We want the thickness of a film with (10-10) faces at which ZnSe (wurtzite) has an electron affinity of 4.082 eV, to within 0.030 eV. To find it we run LDA in CP2K 2026.2 at several settings. Runs are possible only at 3.4, 6.9, 10.3 and 13.8 Å.

Our first setting is 6.9 Å. It gives 3.823 eV. We are below the target and do not yet know which way to move. So the next run is at 13.8 Å, which gives 4.062 eV. The result lies within the tolerance, and we stop the search at this point.